### Searching among crystals that contain lutetium for a crystal with a chosen minimum direct gap

This search looks among 13 crystals that contain lutetium for a minimum direct gap of 0.91 eV within 0.09 eV. Each candidate is calculated in turn with optB88-vdW in CP2K 2026.2. From earlier calculations, volume per atom is already known for each candidate:

```
candidate	structure	volume per atom (Å³)
LuTlSe2	R-3m	28.39
Lu2O3	R3m	14.34
Lu2CdS4	spinel	24.56
Lu2S3	R-3c	23.57
CsLuCdTe3	Cmcm	37.27
LuScAs2O8	I-4m2	12.37
CsLuCdS3	Cmcm	27.88
LuPbAsI2	P-6m2	44.81
RbLuO2	R-3m	16.35
LuTlS2	R-3m	25.24
LuBi2ClO4	P4/mmm	17.07
LuTaO4	P-4m2	11.22
CsLuS2	R-3m	27.61
```

Guiding the choice is a rule from earlier results for crystals that contain lutetium: as volume per atom rises, minimum direct gap mostly falls.

1. The search begins with CsLuS2, which gives 2.79 eV.
2. Too high. Next is LuPbAsI2, whose volume per atom of 44.81 Å³ is larger, with a result of 0.93 eV.

That matches 0.91 eV closely enough, so the search stops after two runs.